The question here is at which strain along [0001] under uniaxial stress the volume per atom of Li2HfWO6 (R3) reaches 11.16 Å³, within 0.01 Å³. We answer it with SevenNet-0 calculations in SevenNet 0.13.0. Only a fixed set of settings is available for runs, namely 0, +1.2, +2.4 and +3.6 %.

Our first run is at 0 %, with a result of 11.06 Å³. So far the result is too low. The physics helps here: stretching a crystal usually gives it more volume. Following that, we go to +1.2 %, which gives 11.11 Å³.

The last two runs, joined by a straight line, point to about +2.4 %. So we take +2.4 %, the closest available setting, which gives 11.15 Å³. This falls inside the tolerance, so the search is finished.